Which pressure gives CdF2 (fluorite) a Debye temperature of 325.5 K, within 1.0 K? We address this with PBEsol calculations in Quantum ESPRESSO 7.5. Calculations are available only at 0, 2.5, 5 and 10 GPa.

Our first run uses 0 GPa and returns 315.9 K. At the edge of the available range, the first setting gives a value below the target. The search is thus restricted to one side. Setting 5 GPa is tried next and yields 333.5 K. A linear estimate places the target near 2.7 GPa. The closest available setting is 2.5 GPa. The run gives 325.5 K. It matches 325.5 K within the tolerance. The search ends after three runs.